### Searching among sheets that contain tellurium for a target energy above the bulk

We have 8 sheets that contain tellurium and want one with an energy above the bulk of 0.269 J/m², give or take 0.008 J/m². The energy above the bulk is obtained from r2SCAN+D3(BJ) calculations in VASP, for one candidate after another. The following table collects the layer spacing of the candidates, as found in earlier calculations.

```json
[
  {"candidate": "Ga2GePbTe2", "form": "2 layers", "layer spacing (Å)": 11.925},
  {"candidate": "BiSb3Te3Se3", "form": "2 layers", "layer spacing (Å)": 10.132},
  {"candidate": "MoTeS", "form": "2 layers", "layer spacing (Å)": 6.576},
  {"candidate": "TaTeS", "form": "2 layers", "layer spacing (Å)": 6.585},
  {"candidate": "MnBi2Te4", "form": "2 layers", "layer spacing (Å)": 13.857},
  {"candidate": "Mo4Te2SeS5", "form": "2 layers", "layer spacing (Å)": 6.641},
  {"candidate": "In2Te3", "form": "2 layers", "layer spacing (Å)": 9.746},
  {"candidate": "HfTaTe2S2", "form": "2 layers", "layer spacing (Å)": 6.525}
]
```

For sheets that contain tellurium, previous results suggest that the energy above the bulk is mostly lower where the layer spacing is larger. The choice is guided by this.

We calculate HfTaTe2S2 first and obtain 0.423 J/m². That is too high, so next we take a crystal with a larger layer spacing: BiSb3Te3Se3, whose layer spacing is 10.132 Å. It gives 0.331 J/m². From a straight line through the last two results, the target should lie at a layer spacing of about 12.563 Å. Among the remaining crystals, Ga2GePbTe2 is closest with 11.925 Å. Its result is 0.252 J/m². It is worth recording where this search finishes. The bounds on the layer spacing are 10.132 Å and 11.925 Å, fixed by the results so far and by the guiding rule, and no untried crystal falls between them. The best we managed was 0.252 J/m², for Ga2GePbTe2, after three runs in total.